This search targets a density of 5.769 g/cm³ (within 0.100 g/cm³) for Ge (R-3), varying the share of Ge replaced by Si. All runs use Tersoff in LAMMPS. Runs can be performed at 0, 12.5, 50, 87.5 and 100 %, but not at any intermediate setting.

A first run at 12.5 % gives 5.400 g/cm³. The result falls short of the target, and with one point the direction is unclear. At 50 % we obtain 4.289 g/cm³.

A straight line through the last two runs reaches the target at about 0 %. The nearest available setting, 0 %, gives 5.764 g/cm³. The result falls within the tolerance, and no further runs are needed.

The table below lists all runs described above, in the order in which they were made.

| share replaced (%) | density (g/cm³) |
|---|---|
| 12.5 | 5.400 |
| 50 | 4.289 |
| 0 | 5.764 |